### Screening crystals that contain chromium for a target maximum zone-centre phonon frequency without LO shift

This section searches 11 crystals that contain chromium for a maximum zone-centre phonon frequency without LO shift of 364.7 cm⁻¹, with a tolerance of 20.0 cm⁻¹. The maximum zone-centre phonon frequency without LO shift is calculated for each candidate in turn, with SevenNet-0 in SevenNet. The following values of mean nearest-neighbour distance come from earlier calculations on the candidates.

| candidate | structure | mean nearest-neighbour distance (Å) |
|---|---|---|
| CrFeCoGe | F-43m | 2.4732 |
| TaCrC2 | R-3m | 2.1392 |
| CrSi2 | P6_422 | 2.4717 |
| CrPtAs | P-62m | 2.5908 |
| Cr2GaAuO4 | C2/m | 2.0280 |
| KCrAs2O7 | C2 | 1.8310 |
| Hf2Ta3CrSb2 | Pm | 2.7192 |
| NbCr2CN2 | P3m1 | 2.0913 |
| Mg2TiCrO6 | P4/mmm | 2.0145 |
| V3Cr | Fm-3m | 2.5551 |
| LaYCr2O6 | P4/mmm | 2.0966 |

Earlier results for crystals that contain chromium show that those with a larger mean nearest-neighbour distance mostly have a lower maximum zone-centre phonon frequency without LO shift. This guides the choice of the next candidate.

The search starts with LaYCr2O6, whose maximum zone-centre phonon frequency without LO shift comes out as 696.1 cm⁻¹. The result is above the target. The next candidate, CrSi2, has a larger mean nearest-neighbour distance of 2.4717 Å and gives 356.7 cm⁻¹. This is the crystal the search was looking for, found after two runs.